Target: a volume per atom of 11.159 Å³, within 0.400 Å³, among 13 crystals that contain germanium. Each candidate is calculated with MS-PBEl in VASP 6.6.1, one after the other.

The table below gives the known mean atomic mass for every candidate.

| candidate | structure | mean atomic mass (u) |
|---|---|---|
| Cd4Ge3SnAs8 | C2 | 87 |
| WMoSi2Ge2 | Cmmm | 80 |
| Si5Ge7 | Pm | 54 |
| V2Si3Ge | Amm2 | 43 |
| ZrTiNi2Ge2 | P-4m2 | 67 |
| TiGeO4 | I-4m2 | 31 |
| Ge3SnO8 | Immm | 39 |
| Ti2GeC | P6_3/mmc | 45 |
| HfGe5N8 | I-4 | 47 |
| Ge3N4 | I-43d | 39 |
| V6GeSn | Pm-3 | 62 |
| Hf6Ta2Si2GeC | C2 | 131 |
| Nb2Co2SiGe | P-4m2 | 67 |

In crystals that contain germanium, the volume per atom is mostly larger when the mean atomic mass is higher, as earlier results show. The search uses this trend to pick candidates.

Calculation of V6GeSn comes first and gives 14.227 Å³. With the value too high, V2Si3Ge follows, with a lower mean atomic mass of 43 u. It yields 13.115 Å³. To lower the result, the search moves to a lower mean atomic mass, choosing TiGeO4 (31 u). Its result is 11.252 Å³. The result is close enough to the target, and the search stops at this crystal.